The goal is a transverse strain of -0.3 % for ZrNbCN (P4mm), within 0.1 %. We vary the strain along [001] under uniaxial stress and calculate with PBE in the unnamed code. Calculations are available only at -3, -1.5, +1.5 and +3 %.

The first run, at -3 %, gives 0.5 %. The current result is too high. It is known that a crystal that is stretched in one direction usually shrinks across it. The search therefore moves to -1.5 %, which gives 0.2 %.

The last two runs suggest, by a straight line, about +1.0 %. The closest setting we can use is +1.5 %. It yields -0.2 %. The target is reached within the tolerance. In total, three runs were made.

All runs described above are listed below in order.

| strain (%) | transverse strain (%) |
|---|---|
| -3 | 0.5 |
| -1.5 | 0.2 |
| 1.5 | -0.2 |